This entry tracks a search over biaxial strain in the (0001) plane for In5BP2N4 (P3m1). The target is a density of 5.725 g/cm³ within 0.020 g/cm³, and each run uses PBEsol in SIESTA. Only -2, -1, 0, +1 and +2 % are available as settings for the runs.

A first run is made at 0 % and gives 5.820 g/cm³. Because stretching a crystal usually lowers its density, a value that is too high means stepping toward +1 %. Result: 5.737 g/cm³. This meets the tolerance. Search finished.